This example searches among 13 crystals of space group I-42m. The goal is a shear modulus of 20.50 GPa, within 0.70 GPa. Each run calculates one candidate with SevenNet-0 in SevenNet 0.13.0.

Start with what is known. Earlier calculations give the following mean nearest-neighbour distances for the candidates.

| candidate | mean nearest-neighbour distance (Å) |
|---|---|
| Zn2GaAgS4 | 2.356 |
| Li2HgSiTe4 | 2.634 |
| Li2CdSnS4 | 2.453 |
| ZrZnCu2Se4 | 2.472 |
| Mg2GaCuS4 | 2.361 |
| Zr3HfS8 | 2.576 |
| Au2HgSiTe4 | 2.677 |
| Zn2InAgS4 | 2.417 |
| Zn2InAgSe4 | 2.544 |
| ZnCu2PbS4 | 2.362 |
| ZnAg2PbS4 | 2.442 |
| Al2GaInSb4 | 2.720 |
| MgZn2CdO4 | 2.027 |

Among crystals of space group I-42m, a larger mean nearest-neighbour distance mostly goes with a lower shear modulus. This is known from earlier results, and it guides our choice.

1. The search begins with Zr3HfS8, which gives 18.53 GPa.
2. The value is below the target. The next candidate should have a smaller mean nearest-neighbour distance. We take Zn2InAgSe4, whose mean nearest-neighbour distance is 2.544 Å. The result is 14.05 GPa.
3. The value for Zn2InAgSe4 went away from the target. The mean nearest-neighbour distance is clearly not the only factor. The search continues. We are too low. A crystal with a smaller mean nearest-neighbour distance should help. Zn2InAgS4 has 2.417 Å and gives 20.53 GPa.

This is the crystal sought. We found it after three runs.